NbW (Cmmm): finding the pressure that gives the wanted volume per atom

For NbW (Cmmm), which pressure gives a volume per atom of 16.33 Å³? A result within 0.04 Å³ counts. We find out with PET-OMat-S in UPET. The calculations can be done at 0, 3, 6, 9 and 12 GPa. No other settings are available.

Our first setting is 0 GPa. It gives 17.08 Å³.

The last value was too high. Since pressure lowers the volume per atom, the right move is toward 6 GPa. The result there is 16.67 Å³.

The linear estimate from the last two runs is about 11.0 GPa. The nearest setting is 12 GPa. There we get 16.30 Å³.

This is close enough to the target of 16.33 Å³, and we stop after three runs.